To identify which of 10 films with (110) faces has an electron affinity of 4.5 eV within 0.1 eV, we compute the electron affinity of individual candidates sequentially with PBEsol+D3 in GPAW. The geometries used here were obtained from an earlier relaxation with PBEsol. The band gap of each candidate, known from earlier calculations, is listed below.

```
candidate       crystal structure                    film  band gap (eV)
SiC(110)              zinc blende         9.2 Å, H-capped          1.966
GaSb(110)             zinc blende                  17.3 Å          0.407
BPC2(110)                       –  11 Å, B at the surface          0.372
ZnSnP2(110)                 I-42d                   7.9 Å          0.627
GaN(110)              zinc blende                   6.4 Å          1.719
Na2ZnGeO4(110)             C222_1                  10.9 Å          2.679
MgSe(110)             zinc blende                   6.3 Å          2.615
BP(110)               zinc blende                   9.6 Å          0.388
ZnS(110)              zinc blende                   3.8 Å          2.825
Cu4SeO(110)                 P-43m                  13.2 Å          0.405
```

For films with (110) faces, prior data suggest that the band gap and the electron affinity move in opposite directions: a larger band gap mostly coincides with a smaller electron affinity. This relation is used to guide the search. For the first candidate, SiC(110), the calculation yields 3.0 eV. This result is too low, so a crystal with a smaller band gap is chosen next: BPC2(110), with a band gap of 0.372 eV. It gives 4.7 eV. The linear estimate based on the preceding two results gives a band gap of roughly 0.560 eV. We therefore calculate ZnSnP2(110) (0.627 eV), the closest remaining candidate, and obtain 4.5 eV. This crystal is therefore the one sought, and the search ends after three runs.